# Finding the biaxial strain in the (001) plane that gives Al2CoRu (P4/mmm) a chosen volume per atom

In this example we want to find the biaxial strain in the (001) plane at which the volume per atom of Al2CoRu (P4/mmm) comes to 12.40 Å³, within 0.01 Å³. We answer this with calculations using SevenNet-l3i5 in SevenNet 0.13.0. Only -2.4, -1.6, -0.8 and 0 % are available as settings for the runs, and any answer must be chosen from among them.

A first run at 0 % gives us 12.69 Å³. Because the current value is too high, we need to push it the other way. Here a basic physical fact helps: stretching a crystal usually gives it more volume. Following it, we choose -1.6 % and obtain 12.49 Å³. A linear estimate from the last two runs points to roughly -2.32 %. The nearest setting we can use is -2.4 %, which gives 12.40 Å³. This is close enough to 12.40 Å³ to count as a match, so no further runs are needed. In total we made three runs.

The table below lists every run described above, in the order in which we carried them out.

| strain (%) | volume per atom (Å³) |
|---|---|
| 0 | 12.69 |
| -1.6 | 12.49 |
| -2.4 | 12.40 |